This part of the report searches 14 crystals that contain titanium for one with a formation energy of -1.2485 eV/atom, within 0.1000 eV/atom, and the formation energy of each candidate is calculated in turn with PBE in GPAW.

From earlier calculations, the mean nearest-neighbour distance is available for every candidate, as shown in the following table.

```
candidate            mean nearest-neighbour distance (Å)
Mg2Ti3O8 (C2/m)                                    1.967
TiFe (CsCl type)                                   2.561
HfTiSi8C10 (Cm)                                    1.914
BaSrHfTiO6 (I-4)                                   2.161
TiNb2N3 (P-3m1)                                    2.168
TiCdNiCu (P4mm)                                    2.606
Ti4TeO3 (P-6m2)                                    2.280
TiSiGe (Fdd2)                                      2.596
TiTaCo2Si2 (P2_1/m)                                2.399
Ti7Nb2 (P-6m2)                                     2.715
HfTiSi2Ge2 (F222)                                  2.644
Ti3CrFe4S8 (P-3m1)                                 2.427
CaTiS3 (P4mm)                                      2.399
ZrTiGe2 (Pmn2_1)                                   2.655
```

Earlier results for crystals that contain titanium show that those with a larger mean nearest-neighbour distance mostly also have a higher formation energy, and this trend was used to guide the choice of candidates.

The search begins with BaSrHfTiO6, for which the calculation gives -3.1877 eV/atom.

This is too low, so the next candidate should have a larger mean nearest-neighbour distance: ZrTiGe2, with a mean nearest-neighbour distance of 2.655 Å, which gives -0.6917 eV/atom.

A straight line through the last two results puts the target at a mean nearest-neighbour distance of about 2.545 Å. Of the remaining candidates, TiFe comes closest with 2.561 Å, and it gives -0.4215 eV/atom.

The value for TiFe moved away from the target instead of toward it, so the mean nearest-neighbour distance is not the whole story, and further candidates were tried. Because the last result is too high, TiTaCo2Si2 was taken next, as its mean nearest-neighbour distance of 2.399 Å is smaller, and the calculation gives -0.7624 eV/atom.

According to a straight line through the last two results, a mean nearest-neighbour distance of about 2.168 Å should meet the target. The closest of the remaining crystals is TiNb2N3, with 2.168 Å, which gives -1.2366 eV/atom.

This is close enough to the target of -1.2485 eV/atom, so this crystal is the one that was sought, found after five runs.